### Finding the biaxial strain in the (010) plane that gives LiAgS (Cmcm) a chosen band gap

We want to find the biaxial strain in the (010) plane at which LiAgS (Cmcm) has a band gap of 1.410 eV, give or take 0.010 eV. To do so, we run calculations with LDA in Quantum ESPRESSO 7.5. Only the following settings can be computed: -2, -1, 0, +1 and +2 %.

At 0 %, the starting point, the result is 1.363 eV. This falls short of the target. One result alone cannot tell us the direction to go, so we try −1 % next and get 1.295 eV. The last two points, joined by a straight line, suggest about +0.7 %. So the next run is at +1 %, the nearest setting, with a result of 1.414 eV. This is close enough to the target of 1.410 eV, so the search stops after three runs.